At which strain along [001] under uniaxial stress does Ba2MgWO6 (Fm-3m) have a volume per atom of 13.585 Å³, to within 0.010 Å³? We address this with PBE calculations in SIESTA. Calculations could be carried out at -4.5, -3, -1.5 and 0 % and at no other settings.

The first run, at 0 %, gives 13.758 Å³.
The result so far is too high. It is known that stretching a crystal usually gives it more volume. The next run therefore uses -1.5 %. It gives 13.670 Å³.
By a linear estimate, the target lies at roughly -2.9 %. The run is made at -3 %, the nearest available setting. It returns 13.583 Å³.
This is close enough to the target value of 13.585 Å³. The search therefore ends.